For TiRuO4 (P-42_1m) I looked for the strain along [001] under uniaxial stress that gives a uniaxial stress of −1.8 GPa, accepting a deviation of up to 0.2 GPa. The calculations were done with PBE in the unnamed plane-wave code. I can run the calculation at -1, -0.5, +0.5 and +1 % and at no other setting.

A first calculation at +0.5 % yields 0.9 GPa. It is known that more stretching needs more tensile stress. The value I have is too high, so I stepped to −0.5 % on the appropriate side and obtained −0.9 GPa. A straight line through the last two runs reaches the target at about −1.00 %. The nearest available setting is −1 %, which gives −1.8 GPa. This value is acceptable, and I stopped the search.

Below is a summary of each run mentioned so far, kept in the order they were made.

| strain (%) | uniaxial stress (GPa) |
|---|---|
| 0.5 | 0.9 |
| −0.5 | −0.9 |
| −1 | −1.8 |